### Identification of a crystal with a specified maximum zone-centre phonon frequency without LO shift among crystals of two elements

The task was to find which of 8 crystals of two elements has a maximum zone-centre phonon frequency without LO shift of 323.5 cm⁻¹, within 7.0 cm⁻¹. The maximum zone-centre phonon frequency without LO shift was calculated for one candidate at a time with MACE-MPA-0 in MACE 0.3.16.

Previously calculated mean nearest-neighbour distances of the candidates are listed below.

| candidate | structure | mean nearest-neighbour distance (Å) |
|---|---|---|
| HgSb3 | Cu3Au type | 3.363 |
| Si9Ge | I-4 | 2.372 |
| Ni7Pd | P2/m | 2.488 |
| Ni6Pd | R-3 | 2.490 |
| AgRu3 | P4/mmm | 2.676 |
| FeAu7 | Fm-3m | 2.920 |
| NiMo3 | P2/m | 2.632 |
| Zn3Ge2 | P4/mbm | 2.641 |

Previous results for crystals of two elements had shown that a larger mean nearest-neighbour distance was mostly accompanied by a lower maximum zone-centre phonon frequency without LO shift, and the next pick was based on this.

1. Zn3Ge2 was calculated first. Its maximum zone-centre phonon frequency without LO shift came out at 184.4 cm⁻¹.
2. The value was below the target. Si9Ge followed, with a smaller mean nearest-neighbour distance of 2.372 Å, and yielded 414.5 cm⁻¹.
3. A straight-line estimate through the two latest results pointed to a mean nearest-neighbour distance near 2.478 Å. Among the candidates left, Ni7Pd (2.488 Å) was closest. Its result was 288.2 cm⁻¹.

The search was closed after three runs with no crystal found. The guiding rule and the results placed the required mean nearest-neighbour distance between 2.372 Å and 2.488 Å. No remaining candidate had a mean nearest-neighbour distance in that interval. The nearest value recorded was 288.2 cm⁻¹, for Ni7Pd.